This section identifies which of 11 crystals of two elements has a density of states near the Fermi level of 0.492 states/eV per atom, within 0.040 states/eV per atom. The density of states near the Fermi level is calculated for one candidate at a time with LDA in Quantum ESPRESSO. The geometries used here come from an earlier relaxation with PBE+D3(BJ).

For each candidate, the mean atomic mass is available in advance:

| candidate | structure | mean atomic mass (u) |
|---|---|---|
| TaSe2 | CdI2 type | 112.96 |
| ScSe | wurtzite | 61.96 |
| FeSe2 | CdI2 type | 71.26 |
| VCl3 | R-3 | 39.32 |
| Au4Ge3 | R-3m | 143.68 |
| InSe | rock salt | 96.90 |
| WS3 | ReO3 type | 70.00 |
| FeSe2 | P6_3/mmc | 71.26 |
| PtS2 | P6_3/mmc | 86.40 |
| WAs2 | I4/mmm | 111.23 |
| LaBr2 | P6_3/mmc | 99.57 |

The choice of candidates rests on a trend seen in earlier results for crystals of two elements, where a higher mean atomic mass mostly comes with a lower density of states near the Fermi level.

1. Calculated first, WS3 has a density of states near the Fermi level of 0.635 states/eV per atom.
2. Since the result is too high, PtS2 is chosen next for its higher mean atomic mass (86.40 u). Its calculation yields 0.585 states/eV per atom.
3. A linear estimate from the last two results puts the target near a mean atomic mass of 116.90 u. The nearest remaining candidate is TaSe2, at 112.96 u, which yields 0.492 states/eV per atom.

This crystal thus meets the target of 0.492 states/eV per atom within the tolerance and ends the search after three runs.